Using Quantum ESPRESSO 7.5 and PBEsol, we look for the pressure at which the calculated maximum zone-centre phonon frequency without LO shift of RuAs2 (Pnnm) equals 311 cm⁻¹, allowing a deviation of 1 cm⁻¹. The set of possible settings is fixed: runs can be made at 0, 2, 4 and 6 GPa, but not at any other value.

A first run at 0 GPa gives a value of 306 cm⁻¹.

Run one took an extreme setting and fell short. Settings on one side are all that is left. Trying 4 GPa gives 315 cm⁻¹.

A straight line through the last two runs reaches the target at about 2.2 GPa. The nearest available setting is 2 GPa, and it gives 311 cm⁻¹.

This meets the target of 311 cm⁻¹ within the tolerance, and the search is complete.